Calculations with r2SCAN in VASP are used to identify which of 11 crystals of space group Pm-3m has a density of 5.08 g/cm³, to within 0.30 g/cm³. They are done one candidate at a time. The table below lists the candidates together with their mean atomic mass, which is already known.

| candidate | mean atomic mass (u) |
|---|---|
| Ba3PN | 91 |
| ScMn3S4 | 42 |
| Ni3HgC | 78 |
| SnPb3Te4 | 156 |
| LaPd3B | 94 |
| La3InN | 109 |
| Sm3InN | 116 |
| Li3AgF4 | 26 |
| K3IO | 52 |
| NdB6 | 30 |
| Na3ClO | 24 |

Since earlier results for crystals of space group Pm-3m show that a higher mean atomic mass mostly comes with a higher density, the candidates are chosen with this in mind.

The calculation for Ni3HgC, the first candidate, yields 11.31 g/cm³.

Too high. We move to a lower mean atomic mass and take Li3AgF4, whose mean atomic mass is 26 u. The result is 3.75 g/cm³.

The last two results indicate, by a linear estimate, a mean atomic mass of roughly 35 u. Among those left, NdB6 with 30 u is nearest, and its result is 4.86 g/cm³.

The result falls within the tolerance, and the search among the crystals stops here after three runs.